At which pressure does the density of AlIn (R-3m) reach 5.78 g/cm³, within 0.03 g/cm³? I answer this with PBEsol calculations in GPAW 26.7.0. Runs were possible only at 0, 2, 4 and 8 GPa, so the answer is limited to these settings.

The run at 0 GPa comes first and gives 5.59 g/cm³. The value so far is too low. Since pressure raises the density, I moved to 2 GPa, which gave 5.78 g/cm³. It meets the target of 5.78 g/cm³ within the tolerance, so I made no further runs.